Calculations with PET-OMAD-S in UPET, done one candidate at a time, were used to find which of 11 crystals that contain barium has a longitudinal speed of sound of 2.6 km/s, within 0.1 km/s.

Mean atomic mass is available for all candidates beforehand:

```
candidate,mean atomic mass (u)
BaZn (R-3m),101.4
Ba2Mg4Bi3As (Cm),107.4
Ba4BiSb (P4/mmm),146.7
Ba2Mg4Sb3As (Cm),81.2
BaIr2P2 (I4/mmm),116.7
Ba2HfO4 (I4/mmm),73.9
Ba3Si2 (P4_32_12),93.6
BaSbCl (Cc),98.2
Ba3Zn2Cd (P-3m1),109.2
BaH2 (fluorite),46.4
BaTaO3 (cubic perovskite),73.3
```

Earlier results for crystals that contain barium show that those with a higher mean atomic mass mostly have a lower longitudinal speed of sound. That guides the choice here. BaSbCl first: 2.8 km/s. Above target, so the next candidate has a higher mean atomic mass: BaZn at 101.4 u. It gives 2.9 km/s. The rule of thumb fails for BaZn: its result is further from the target, so mean atomic mass is not all that counts. Since the value is too high, a higher mean atomic mass is needed. Ba3Zn2Cd, with 109.2 u, gives 2.8 km/s. Fitting a line through the last two results gives a mean atomic mass of roughly 124.8 u. Of the remaining crystals, BaIr2P2 comes closest with 116.7 u, and gives 4.2 km/s. Contrary to the rule of thumb, BaIr2P2 lands further from the target, so more than mean atomic mass matters. Since the value is too high, a higher mean atomic mass is needed. Ba4BiSb, with 146.7 u, gives 2.7 km/s. That is close enough to 2.6 km/s to be within the tolerance, so this crystal is the one sought.